The density is calculated with LDA in GPAW 26.7.0 for one candidate at a time, until one of 12 crystals that contain molybdenum gives 13.072 g/cm³ within 0.200 g/cm³.

Each candidate is listed below together with its known mean atomic mass.

\begin{tabular}{lrr}
\hline
candidate & structure & mean atomic mass (u) \\
\hline
WMoSi2C4 & P3m1 & 48.00 \\
WMoSe2S2 & P-6m2 & 83.64 \\
RuMoSi3Ge & P4mm & 58.98 \\
NbMoSi2Ge2 & F222 & 65.05 \\
TiMoN2 & P-3m1 & 42.96 \\
WMoGe & P3m1 & 117.47 \\
MoSiGe & Cm & 65.55 \\
V3Mo & P4/mmm & 62.19 \\
AgMo & WC type & 101.91 \\
MoSi2 & P6\_222 & 50.71 \\
TiMoC2 & P-3m1 & 41.96 \\
MoTeS & R3m & 85.20 \\
\hline
\end{tabular}

For crystals that contain molybdenum, earlier calculations indicate that the density is mostly higher where the mean atomic mass is higher. Candidates are selected with this in mind. First, MoTeS is calculated. Its density is 7.076 g/cm³. Since the value is too low, WMoGe is calculated next for its higher mean atomic mass of 117.47 u. The result is 12.936 g/cm³. With two runs made in total, this crystal is identified as the one sought.